**Sifting through crystals of space group Cc in pursuit of a given effective hole mass**

We look for a crystal with an effective hole mass of 0.4 mₑ, within 0.1 mₑ, among 9 crystals of space group Cc, calculating one candidate after another with PBE in VASP. Previous calculations supply the band gap of all the candidates, gathered in the table below.

```
candidate,band gap (eV)
Au2PbS3,0.35
TiWO5,2.15
Ti2N2O,1.45
Si2Ge3Sn,0.38
ScAl2N3,2.94
Cu3I2Br,0.89
Mg2SiGeO6,3.45
Hf2N2O,2.42
Zr2N2O,2.06
```

The choice is guided by what earlier results show for crystals of space group Cc: those with a larger band gap mostly also have a larger effective hole mass.

Beginning with Zr2N2O, we obtain an effective hole mass of 1.1 mₑ. That is too high, so the next candidate should have a smaller band gap: Cu3I2Br, with 0.89 eV. It gives 0.5 mₑ. That settles it: this is the crystal that meets the target of 0.4 mₑ.